The task is to find the share of Al replaced by Sc at which YAl3O6 (R3) has a maximum zone-centre vibration frequency of 735 cm⁻¹, to within 5 cm⁻¹. Each run uses LDA in the unnamed code. Runs can only be done at 0, 33.3, 66.7 and 100 %. Nothing in between is available.

We start at 100 % and obtain 655 cm⁻¹. Run 1 was at an end of the available range. The value was too low. The search continues on the one remaining side. Setting 33.3 % gives 735 cm⁻¹. This lies within the tolerance, and the search ends.